Calculations with PBEsol in the unnamed plane-wave code were run to find the biaxial strain in the (001) plane that brought the maximum zone-centre phonon frequency without LO shift of CeCo2Si2 (I4/mmm) to 388.74 cm⁻¹ within 2.00 cm⁻¹. The available runs covered -2, -1, 0, +1 and +2 %, and nothing in between or beyond.

A first calculation at +2 % returned 370.71 cm⁻¹. The initial setting was at one end of the range, and the result was too low. All remaining candidates lay on one side of it. The next run used 0 % and gave 388.83 cm⁻¹. This satisfied the target value, 388.74 cm⁻¹, within the tolerance. The search was stopped after two runs. Interpolation between the runs placed the exact value of 388.74 cm⁻¹ at about +0.01 %.